Which pressure brings the shear modulus of Mg2Si (antifluorite) to 52.87 GPa, within 0.40 GPa? The answer is sought with PBEsol in VASP. Calculations are available only at the following settings: 0, 2, 4 and 6 GPa.

The first run, at 0 GPa, gives 46.89 GPa. Starting at an extreme setting gave a value below the target. The remaining candidates therefore all lie on one side, and 4 GPa is tried next. The result is 52.67 GPa. With this value inside the tolerance, no further runs are needed.